## Biaxial strain in the (0001) plane needed for a target density in GaInP2 (R3m)

Goal: find the biaxial strain in the (0001) plane at which GaInP2 (R3m) has a density of 4.406 g/cm³, within 0.010 g/cm³. We use PBEsol calculations in VASP. The data set covers -1.5, 0, +1.5 and +3 % and no other settings.

The first run, at -1.5 %, gives 4.607 g/cm³. So far the result is too high. We know that stretching a crystal usually lowers its density. This points to 0 %, which gives 4.507 g/cm³. The last two runs give a linear estimate of about +1.5 %. The next run is at +1.5 %, the nearest available setting. It gives 4.408 g/cm³. This is within the tolerance. The search ends here.

Each run described above appears in the table below, in order.

\begin{tabular}{lr}
\hline
strain (\%) & density (g/cm³) \\
\hline
-1.5 & 4.607 \\
0 & 4.507 \\
1.5 & 4.408 \\
\hline
\end{tabular}